## Finding the right strain along [001] under uniaxial stress for a chosen band gap in YTaGe2O8 (I-4m2)

We want the strain along [001] under uniaxial stress at which YTaGe2O8 (I-4m2) has a band gap of 3.08 eV, to within 0.02 eV, and we find it with PBEsol calculations in GPAW. The choice is limited to the settings that can actually be calculated, namely 0, +1.5, +3 and +4.5 %.

At 0 %, the first calculation comes out at 3.56 eV. The opening run sat at one end of the range of settings, and its value was too high. With only one direction left to explore, we move to +1.5 %, which produces 3.45 eV. That step went the right way but not far enough, so the next run is at +4.5 %, further on. It gives 3.09 eV. That is within the tolerance, so the search ends here after three runs.